**Setting the strain along [0001] under uniaxial stress to reach a chosen density in Ru4Si3Ge (R3)**

This section looks at the density of Ru4Si3Ge (R3). We look for the strain along [0001] under uniaxial stress where it equals 8.581 g/cm³, within 0.010 g/cm³. All runs use r2SCAN in GPAW. The runs are limited to -2.4, -1.2, 0, +1.2 and +2.4 %.

At 0 %, the first run gives 8.688 g/cm³. It is known that stretching a crystal usually lowers its density. The current value is too high, so the next setting was +2.4 %. This run gave 8.577 g/cm³. This is within the tolerance, and the search is finished.